### Selecting from crystals that contain oxygen by maximum zone-centre phonon frequency without LO shift

Among 8 crystals that contain oxygen, we seek a maximum zone-centre phonon frequency without LO shift of 904 cm⁻¹, allowing a deviation of 20 cm⁻¹. Calculations with PBE in Quantum ESPRESSO proceed one candidate at a time.

For each candidate, the bulk modulus is already known from previous calculations. The table collects these values.

\begin{tabular}{lrr}
\hline
candidate & structure & bulk modulus (GPa) \\
\hline
LaIO & P4/nmm & 14 \\
AgBiO2 & Pmc2\_1 & 45 \\
Sr4Sb2O & I4/mmm & 42 \\
MgZn2CdO4 & Amm2 & 105 \\
BaSrSO & P4/mmm & 53 \\
SiO2 & rutile & 268 \\
Sc2GaInO6 & P-3m1 & 155 \\
YTaO4 & I4\_1/amd & 127 \\
\hline
\end{tabular}

Among crystals that contain oxygen, a higher bulk modulus mostly goes with a higher maximum zone-centre phonon frequency without LO shift, as earlier results show. The search uses this relation to choose its candidates.

For Sr4Sb2O, our first candidate, the calculation yields 281 cm⁻¹. Since the result falls short of the target, the next candidate has a higher bulk modulus. We take SiO2 (268 GPa) and find 905 cm⁻¹. This is the crystal the search looks for, and the search ends after two runs.